## A wanted density and where to find it among crystals of space group P6_3/mmc that contain hydrogen

Among 15 crystals of space group P6_3/mmc that contain hydrogen, we look for one whose density equals 4.56 g/cm³ to within 0.30 g/cm³. The density is calculated with PBE in VASP, one candidate after another.

As a guide, the following table gives the known mean atomic mass of each candidate.

| candidate | mean atomic mass (u) |
|---|---|
| DyAgH2 | 68 |
| CsVH3 | 37 |
| Dy2H | 109 |
| CaH | 21 |
| TmH2 | 57 |
| Ce2CoH | 85 |
| TlBH | 72 |
| MgH | 13 |
| LiH3 | 2 |
| ScGeH | 40 |
| TiH3Br | 26 |
| CoTeH | 63 |
| NiSbH | 60 |
| BiH3 | 53 |
| Sn3H | 89 |

Within crystals of space group P6_3/mmc that contain hydrogen, earlier results show that a higher density is mostly found together with a higher mean atomic mass, and we let this guide the choice.

1. We start with TmH2, whose density comes out as 9.06 g/cm³.
2. This is too high, so a crystal with a lower mean atomic mass is chosen next: MgH, with a mean atomic mass of 13 u. It gives 1.66 g/cm³.
3. A linear estimate from the last two results places the target near a mean atomic mass of 30 u. Among those left, TiH3Br comes closest with 26 u, and the calculation gives 3.32 g/cm³.
4. A straight line through the last two results puts the target at a mean atomic mass of about 36 u. Of the crystals left, CsVH3 comes nearest, with 37 u, and it gives 3.34 g/cm³.
5. Since the value is too low, the search turns to a higher mean atomic mass, choosing BiH3 (53 u). It gives 6.29 g/cm³.
6. The straight line through the two most recent results reaches the target at a mean atomic mass of about 44 u. Choosing the nearest remaining crystal, ScGeH with 40 u, we find 4.54 g/cm³.

This crystal thus meets the target of 4.56 g/cm³ within the tolerance, and the search is complete after six runs.